The target is a mean nearest-neighbour distance of 1.925 Å for ScTa2AlO8 (P2), within 0.002 Å, and the variable to adjust is the pressure. Each run was a calculation with PBEsol in VASP 6.6.1. Only a fixed set of settings was available for the calculations, namely 0, 4, 8 and 12 GPa, so the answer has to be one of these.

The first run, at 0 GPa, gives 1.929 Å. It is known that pressure usually brings the atoms closer together. As the result up to this point was too high, this pointed towards 4 GPa, which gave 1.919 Å. Although 1.925 Å falls between the results for the adjacent settings 0 GPa and 4 GPa, neither result is within the tolerance, so no suitable setting was found. The best available is 0 GPa, which gives 1.929 Å. A linear estimate between the two places the target at about 1.6 GPa.